Tuning the maximum zone-centre phonon frequency without LO shift of AlAgS2 (P6_3/mmc) by biaxial strain in the (0001) plane

We want the biaxial strain in the (0001) plane at which AlAgS2 (P6_3/mmc) has a maximum zone-centre phonon frequency without LO shift of 467.8 cm⁻¹, to within 1.0 cm⁻¹. The runs below use r2SCAN in the unnamed code. Keep in mind that the calculations are available at 0, +1, +2 and +3 % and at no other settings.

Run 1 is at 0 % and yields 494.0 cm⁻¹. Starting from an extreme setting, the first result was too high. Settings on that side are exhausted by definition, so we move inward to +2 %. The result there is 475.9 cm⁻¹. A linear estimate from the last two runs puts the target near +2.9 %. We run at +3 %, the closest available setting, and get 467.3 cm⁻¹. This falls inside the tolerance, so no further runs are needed. In total the search took three runs.